I want to find which of 8 crystals that contain germanium has an effective electron mass of 0.166 mₑ, within 0.010 mₑ. I calculate the effective electron mass for one candidate at a time with PBEsol+D3 in SIESTA 5.4.2.

Here is the band gap of each candidate, as known from earlier work:

| candidate | structure | band gap (eV) |
|---|---|---|
| Ge3Sn3N8 | Pm | 0.5 |
| MgGeN2 | R-3m | 2.2 |
| SiGe3O8 | Immm | 1.9 |
| Si2GeO6 | C222 | 4.5 |
| Si4GeSnN8 | Pm | 2.7 |
| ZnGeBr6 | R3 | 1.2 |
| SiGe3Sn2N8 | Pm | 1.2 |
| MgGeN2 | Pna2_1 | 2.7 |

Previous results for crystals that contain germanium link a larger band gap with a larger effective electron mass in most cases, and I choose the next candidate with that in mind.

Candidate 1 is SiGe3Sn2N8. Result: 0.232 mₑ.

To bring the value down I chose Ge3Sn3N8, whose band gap of 0.5 eV is smaller. Its result is 0.169 mₑ.

Close enough to 0.166 mₑ. This is the one.